We searched for the biaxial strain in the (0001) plane that brings the volume per atom of Si3Ge (R3m) to 21.72 Å³ within 0.10 Å³, calculating each setting with PBE in VASP. The available runs are restricted to -3, -1.5, 0, +1.5 and +3 %, and intermediate settings were not computed.

At -3 %, the starting point, the result is 20.14 Å³. The value so far is too low, and since stretching a crystal usually gives it more volume, the next run moved to -1.5 %, which gave 20.64 Å³. The last two runs, joined by a straight line, suggest roughly +1.7 %, and the nearest setting we could use, +1.5 %, yields 21.67 Å³. This is within the tolerance, which ends the search after three runs.